In this example we search 14 crystals of three elements for one with a volume per atom of 9.96 Å³, within 0.70 Å³. Each candidate's volume per atom is calculated in turn with MACE-MPA-0 in MACE 0.3.16.

The following table gives the mean atomic mass of each candidate. These values are already known.

| candidate | mean atomic mass (u) |
|---|---|
| Al2CoPt (Heusler) | 77 |
| GaIn3Sb4 (Pmm2) | 113 |
| Zn3SeO2 (Imm2) | 51 |
| TaSbO4 (Pnna) | 61 |
| Cd3TeS2 (P-3m1) | 88 |
| Nb2SiN3 (P-3m1) | 43 |
| TaAl3O7 (C222_1) | 34 |
| YTlS2 (R-3m) | 89 |
| HfMo2N3 (P-3m1) | 69 |
| Mn2Fe3Co3 (Pmma) | 57 |
| AlIn3As4 (R3m) | 84 |
| NiPt3Si4 (Pmc2_1) | 95 |
| Si2PbN4 (I-42d) | 46 |
| AlAgGe (half-Heusler) | 69 |

In earlier results for crystals of three elements, the mean atomic mass and the volume per atom mostly rise together, with a higher mean atomic mass going with a larger volume per atom. This tells us which candidate to pick. We begin with Al2CoPt, which gives a volume per atom of 13.12 Å³. That is too high, so we pick a crystal with a lower mean atomic mass: HfMo2N3, whose mean atomic mass is 69 u. It gives 10.79 Å³. The result is above the target, so the next candidate should have a lower mean atomic mass. We choose TaSbO4, with 61 u, and get 14.27 Å³. With TaSbO4, we have moved away from the target despite the rule of thumb. The mean atomic mass alone does not decide the result, and we carry on searching. Since the value is too high, we look for a lower mean atomic mass. Si2PbN4 has 46 u, and its result is 12.17 Å³. We are above the target, so we go to Nb2SiN3, whose mean atomic mass is lower at 43 u. This gives 10.12 Å³. The result is near enough to 9.96 Å³, and this crystal is the one we wanted.